Selection among films that contain carbon by ionisation energy

The task is to find which of 9 films that contain carbon has an ionisation energy of 6.9 eV, within 0.1 eV. The ionisation energy is calculated for one candidate at a time with r2SCAN in GPAW 26.7.0. Values of mean nearest-neighbour distance for the candidates, as obtained in earlier calculations, are collected below.

```
candidate      crystal structure    film  mean nearest-neighbour distance (Å)
LiC(100)                    Immm  10.9 Å                                1.719
Si3C(11-20)                 P3m1   6.7 Å                                1.970
MgC2(001)                 I4/mmm  14.1 Å                                1.567
GeC5(11-20)                 P3m1   8.3 Å                                1.566
Si2GeC(110)                I-42d   8.8 Å                                1.998
SrC2(110)                 I4/mmm   5.8 Å                                1.763
SiGe2C(11-20)               P3m1   8.8 Å                                2.071
CaC2(001)                 I4/mmm  15.8 Å                                1.690
HfSiC2(11-20)               P3m1   8.4 Å                                1.913
```

For films that contain carbon, earlier results indicate that the ionisation energy is mostly lower where the mean nearest-neighbour distance is larger. This trend is used to select the next candidate.

For the first candidate, SiGe2C(11-20), the ionisation energy comes out as 4.7 eV.

As the result lies below the target, CaC2(001) is chosen next for its smaller mean nearest-neighbour distance of 1.690 Å. It yields 6.3 eV.

With the value too low, the next choice is MgC2(001), whose mean nearest-neighbour distance of 1.567 Å is smaller. The calculation gives 7.0 eV.

The result agrees with the target of 6.9 eV within the tolerance, and this crystal is therefore the one that was sought.